# The isotropic strain at which WSi2 (I4/mmm) reaches a chosen volume per atom

For WSi2 (I4/mmm), the volume per atom is to be brought to 12.50 Å³, within 0.04 Å³, by choosing the isotropic strain. Calculations with PBEsol in the unnamed code at different settings settle the question. Calculations are available only at -3, -2.5, -2, -1.5, 0, +0.5, +1, +1.5, +2, +2.5 and +3 %, so the answer has to be chosen from among these settings.

Starting at 0 %, the result is 13.36 Å³. The result up to now is too high. It is known that a stretched lattice has more volume per atom, so the setting should be changed in that sense, and we therefore try -3 %, obtaining 12.20 Å³. Drawing a straight line through the last two results, we expect the target near -2.22 %. We therefore run at -2 %, the closest available setting, and obtain 12.58 Å³. The target falls between what -3 % and -2 % gave, so -2.5 % comes next and gives 12.38 Å³. The target of 12.50 Å³ lies between the results for -2.5 % and -2 %, which are neighbouring settings, yet neither result is within the tolerance. The closer of the two is -2 %, with 12.58 Å³, and a straight line between the two results reaches the target at about -2.20 %.